# Finding the biaxial strain in the (10-10) plane that gives Al3AsP2 (P3m1) a target minimum direct gap

I wanted to find the biaxial strain in the (10-10) plane at which the minimum direct gap of Al3AsP2 (P3m1) reaches 2.21 eV, within 0.02 eV, using LDA calculations in Quantum ESPRESSO. I took the structures from an earlier relaxation at the PBEsol level. In this setup, runs are possible only at 0, +0.75, +1.5 and +2.25 %.

The first run, at 0 %, gave 2.28 eV.

I started at the end of the available range and got a value that was too high. That leaves only the settings on one side, and I continued with +0.75 %, which gave 2.22 eV.

The result lies within the tolerance of the target, so no further runs are needed.